I searched for the share of Sb replaced by As at which the calculated bulk modulus of LaSb (rock salt) equals 57.4 GPa within 0.7 GPa. All runs used PBEsol in VASP. Only a fixed set of settings could be run, namely 0, 25, 50, 75 and 100 %.

The first run, at 50 %, gave 63.0 GPa.

The result lay above the target, and with only one run the direction was unclear. A run at 25 % gave 59.9 GPa.

From a straight line through the previous two runs, I estimated about 5 %. The nearest setting available was 0 %, where the value came out as 57.6 GPa.

Since this value lies within the tolerance, no further runs were needed, and the search took three runs in total.